This search looks for the pressure that gives GeBiSbTe4 (R-3m) a volume per atom of 29.7 Å³, with a tolerance of 0.2 Å³. All runs use r2SCAN+rVV10 in VASP. The available settings are limited to 0, 2, 4 and 8 GPa.

The run at 0 GPa comes first and gives 31.9 Å³.
So far the value was too high. The next setting, 2 GPa, lies on the side indicated by the fact that pressure lowers the volume per atom. Its result was 30.3 Å³.
Continuing in the same direction, the next run at 4 GPa gives 29.2 Å³.
The target of 29.7 Å³ falls between the results of the neighbouring settings 2 GPa and 4 GPa. No setting lies between them, and neither result is within the tolerance. 4 GPa gives the closest value, 29.2 Å³. Linear interpolation estimates the crossing at about 3.1 GPa.

The runs described above are collected below in chronological order.

```
pressure (GPa)  volume per atom (Å³)
0                               31.9
2                               30.3
4                               29.2
```